At which biaxial strain in the (001) plane does the minimum direct gap of Ge2SiN4 (I-42d) come to 3.419 eV within 0.010 eV? This was determined from a series of r2SCAN+D3(BJ) calculations performed with GPAW. The structures employed here were taken from earlier relaxations performed with PBEsol. Runs are available at -1.5, -1, -0.5 and 0 % and at no other settings.

Starting at 0 %, we obtain 3.269 eV.

Since the first run was made at an extreme setting and the value obtained was too low, the remaining settings all lie on one side. Of these, -1 % is the next, and it gives 3.421 eV. This lies within the tolerance, and the search ends here.